# Screening crystals of space group I-43d for a given mean nearest-neighbour distance

Which of 9 crystals of space group I-43d has a mean nearest-neighbour distance of 2.7861 Å, within 0.0500 Å? The mean nearest-neighbour distance is calculated for one candidate at a time, with PBEsol in Quantum ESPRESSO.

The table lists the candidates with their known mean atomic mass.

| candidate | mean atomic mass (u) |
|---|---|
| Al | 27 |
| Si3N4 | 20 |
| Ge3N4 | 39 |
| Zr3P4 | 57 |
| Ga | 70 |
| Y2C3 | 43 |
| In | 115 |
| Ba4As3 | 111 |
| Sn3N4 | 59 |

The search was guided by earlier results for crystals of space group I-43d. In these, the mean nearest-neighbour distance is mostly larger where the mean atomic mass is higher.

The search begins with Ge3N4, which gives 1.8491 Å. The result is too low. The next crystal, Ba4As3, has a higher mean atomic mass of 111 u. It yields 3.2757 Å. This is too high. A crystal with a lower mean atomic mass is next. This is Sn3N4, with a mean atomic mass of 59 u. It gives 2.0583 Å. This is too low. A crystal with a higher mean atomic mass is next. This is Ga, with a mean atomic mass of 70 u. It gives 2.7818 Å. This crystal is therefore the one sought.